Looking among crystals that contain barium for one with the wanted density of states near the Fermi level

We want to find, among 10 crystals that contain barium, one with a density of states near the Fermi level of 0.9 states/eV per atom, give or take 0.1 states/eV per atom. I calculate the density of states near the Fermi level with PBEsol in CP2K 2026.2 for one candidate after the other.

We already have the mean nearest-neighbour distance of each candidate from earlier calculations. I have listed them here:

```
candidate     structure  mean nearest-neighbour distance (Å)
Ba3GaO            Pm-3m                               2.9398
Ba2TiRuO6        P4/mmm                               2.1532
Ba2Zr2Te3Se3      P-6m2                               2.9601
BaNiCuAs2         I-4m2                               2.6053
Ba2FePbO6         Fm-3m                               2.1398
BaNbAg2Sb4         P4mm                               2.9580
BaCaSi4           P-3m1                               2.6447
Ba3InO            Pm-3m                               2.9733
BaZrAl8            C2/m                               2.7134
BaCuO2             Cmcm                               2.0733
```

Earlier results for crystals that contain barium show that those with a larger mean nearest-neighbour distance mostly have a higher density of states near the Fermi level, so I used that to guide the choice. The first candidate was BaCaSi4, with a density of states near the Fermi level of 0.3 states/eV per atom. The result lies below the target. The next candidate was Ba3InO, with a larger mean nearest-neighbour distance of 2.9733 Å, and it gave 0.9 states/eV per atom. That matches the target of 0.9 states/eV per atom within the tolerance, so this is the crystal I was looking for. It took two runs to find it.